### MoTe2 (P6_3/mmc): number of layers required for a specified electron affinity

Target: an electron affinity of 3.970 eV for MoTe2 (P6_3/mmc), within 0.010 eV. Setting varied: number of layers. Each run is calculated with rev-vdW-DF2 in Quantum ESPRESSO. The workflow accepts 1, 2, 3 and 4 layers as settings and no others.

The initial run is made at 3 layers and gives 4.159 eV.

Too high, but a single run cannot show which way to move. The second run, at 4 layers, yields 4.193 eV.

The result moved away from the target, so the search turns to 2 layers, on the other side. It gives 4.085 eV.

Not far enough yet, so the search continues in the same direction to 1 layer, which gives 3.967 eV.

The result matches the target 3.970 eV within the tolerance, so no further runs are needed.